Which of these 12 crystals of two elements has an effective hole mass of 0.340 mₑ, give or take 0.070 mₑ? We go through them one by one, computing the effective hole mass with vdW-DF-cx in SIESTA. Each candidate's minimum direct gap is already known from earlier calculations, and the table below lists them:

| candidate | structure | minimum direct gap (eV) |
|---|---|---|
| InSe | C2/m | 1.034 |
| MgS | rock salt | 3.758 |
| Ga3Fe | P4_2/mnm | 0.641 |
| Ga3Ru | P4_2/mnm | 0.709 |
| TiO2 | Pbcn | 2.697 |
| Se2C | Pnma | 2.362 |
| Li3P | P6_3/mmc | 2.104 |
| PbF2 | Pnma | 4.448 |
| Na3P | P6_3/mmc | 0.469 |
| ScN | P6_3/mmc | 1.103 |
| MgF2 | fluorite | 6.886 |
| BaO2 | I4/mmm | 2.324 |

Among earlier results for crystals of two elements, those with a larger minimum direct gap mostly have a larger effective hole mass, so that is what guides the choice here.

Our first pick is Li3P. It comes out at 0.664 mₑ. The result is too high, so a crystal with a smaller minimum direct gap comes next: ScN, with a minimum direct gap of 1.103 eV. It gives 0.333 mₑ. This is the one we wanted, and the search ends after two runs.